Pressure required for a given change in volume per atom of LiZnAs (half-Heusler)

The question is which pressure brings the change in volume per atom of LiZnAs (half-Heusler) to -7.36 %, within 0.90 %. It is answered by PBEsol calculations carried out with GPAW. Runs are available at 4, 8, 12 and 16 GPa and at no intermediate or further settings.

The first calculation is done at 16 GPa and gives -16.26 %. The first run used a setting at one end of the available range, and the result was too low. Only settings on one side are therefore left, and 8 GPa was run next. It gave -9.90 %.

The straight line through the two most recent results crosses the target at about 4.8 GPa. At 4 GPa, the nearest setting available, the result is -5.61 %. The results for the neighbouring settings 4 GPa and 8 GPa enclose -7.36 %, but both miss it by more than the tolerance. The search therefore finds no suitable setting. The closest value is -5.61 % for 4 GPa, and a straight line between the two results gives about 5.6 GPa.

All runs described above are summarised in the following table in chronological order.

| pressure (GPa) | change in volume (%) |
|---|---|
| 16 | -16.26 |
| 8 | -9.90 |
| 4 | -5.61 |